Goal: the biaxial strain in the (11-20) plane that brings the volume per atom of Si2Ge (P3m1) to 20.374 Å³, within 0.030 Å³. Each run is a calculation with PET-OMAD-S in UPET 0.3.1. Runs are possible only at the following settings: -2.4, -1.6, -0.8 and 0 %.

I start at 0 %, which gives 20.797 Å³. So far the result is too high. It is known that stretching a crystal usually gives it more volume. That points to −1.6 % as the next setting, and it gives 20.354 Å³. The result is within the tolerance, so no further runs are needed. The search took two runs in total. By interpolation, the value would be exactly 20.374 Å³ near −1.528 %.